Searching crystals of space group Pm for a target density of states near the Fermi level

Using VASP with r2SCAN+rVV10, we calculate the density of states near the Fermi level of 12 crystals of space group Pm one at a time, until one reaches 0.390 states/eV per atom within 0.010 states/eV per atom. The structures had been relaxed beforehand with PBE. The table below lists the mean atomic mass of each candidate, which is already known.

<table>
<tr><th>candidate</th><th>mean atomic mass (u)</th></tr>
<tr><td>Ni3Pd2PtSi3</td><td>74</td></tr>
<tr><td>Ni2Pd2Si3Ge</td><td>61</td></tr>
<tr><td>NiPt3Si4</td><td>95</td></tr>
<tr><td>PdPt3Si4</td><td>100</td></tr>
<tr><td>Ni2PdSi4Ge</td><td>51</td></tr>
<tr><td>Ti2Ni2Si3Ge</td><td>46</td></tr>
<tr><td>Nb2Mo2Se5S</td><td>80</td></tr>
<tr><td>TiNiPt2Si4</td><td>76</td></tr>
<tr><td>Ni2Pd2SiGe3</td><td>72</td></tr>
<tr><td>Ni3IrSi2Ge2</td><td>71</td></tr>
<tr><td>ZrHf3Si4</td><td>92</td></tr>
<tr><td>ZrTi2TaSi4</td><td>60</td></tr>
</table>

Among crystals of space group Pm, a higher mean atomic mass has mostly gone with a lower density of states near the Fermi level in earlier results, and the search uses this as a guide.

A first run on PdPt3Si4 yields 0.228 states/eV per atom. With the result too low, we turn to TiNiPt2Si4, which has a lower mean atomic mass (76 u). Result: 0.523 states/eV per atom. The linear estimate from the last two results is a mean atomic mass of about 87 u. ZrHf3Si4, with 92 u, is nearest among those left and gives 0.207 states/eV per atom. A linear estimate based on the last two results gives a mean atomic mass of about 83 u. Of the remaining crystals, Nb2Mo2Se5S is closest at 80 u, and its result is 0.393 states/eV per atom. This crystal is the one sought, so the search ends after four runs.